## Adjusting strain along [1-100] under uniaxial stress to reach a target minimum direct gap for SnSe2 (CdI2 type)

Question: at which strain along [1-100] under uniaxial stress does the minimum direct gap of SnSe2 (CdI2 type) reach 1.28 eV, within 0.01 eV? Answered with G0W0@PBE calculations in VASP. The calculations used structures previously relaxed with PBE+D3(BJ). The available settings are 0, +0.5, +1 and +1.5 %, and no runs can be made at other values.

Starting at 0 %, the result is 1.33 eV. First run at an extreme setting: the value is too high. All remaining settings lie on one side of it. Next is +1 %, with a result of 1.21 eV. Drawing a straight line through the last two results gives about +0.42 %. +0.5 % is the nearest setting and yields 1.27 eV. That is near enough to 1.28 eV, so the search ends after three runs.